We want to find the thickness of a film with (0001) faces at which Ga2O3 (R-3c) has a band gap of 4.551 eV, within 0.008 eV. The runs are done with HSE06@PBE, using GPAW. The structures used here were not relaxed with the same method. They had been relaxed earlier with PBEsol. The calculations are limited to a fixed set of settings, namely 6.7, 9, 11.2 and 13.5 Å, and no values in between are available.

The first calculation is done at 9 Å. It gives 4.632 eV.

We are too high, but one run does not show which direction lowers the value. A second run at 13.5 Å gives 4.530 eV.

With the target between the values at 9 Å and 13.5 Å, we choose 11.2 Å, which sits between them, and get 4.550 eV.

That meets the tolerance, and we can stop after three runs.